Finding the share of Cl replaced by Br that gives ZrHfCl8 (P2) a chosen density

The goal here is to find the share of Cl replaced by Br at which ZrHfCl8 (P2) has a density of 4.00 g/cm³, within 0.07 g/cm³. We answer this with PET-MAD-S 1.6+D3(BJ), using UPET. The runs can only be made at the following settings: 0, 37.5, 50, 87.5 and 100 %.

At 0 %, the first run gives a value of 3.37 g/cm³. The first run was made at an extreme setting, and the result was below the target. This leaves settings on one side only. We therefore try 50 % next and obtain 4.05 g/cm³. Since this is close enough to 4.00 g/cm³, the search is complete.